**Finding the biaxial strain in the (001) plane that gives GaFe3 (Cu3Au type) a chosen strain normal to the plane**

The biaxial strain in the (001) plane is adjusted until the strain normal to the plane of GaFe3 (Cu3Au type) lies within 0.200 % of -2.448 %. Each run uses MACE-MPA-0 as implemented in MACE 0.3.16. Each calculation must use one of the settings -1.5, -0.75, +0.75 and +1.5 %. Settings outside this list are not available.

Starting at -1.5 %, the calculation returns 2.513 %. The last result was too high. The correction follows from the fact that a crystal that is stretched in a plane usually gets thinner across it. The next run was made at -0.75 %. This gave 1.263 %. Following a straight line through the two latest results, the target should lie near +1.48 %. The run is made at +1.5 % and yields -2.435 %. This result lies within the tolerance, so the search ends here.

All runs are collected in the following table. They appear in the order in which they were carried out.

```
strain (%),normal strain (%)
-1.5,2.513
-0.75,1.263
1.5,-2.435
```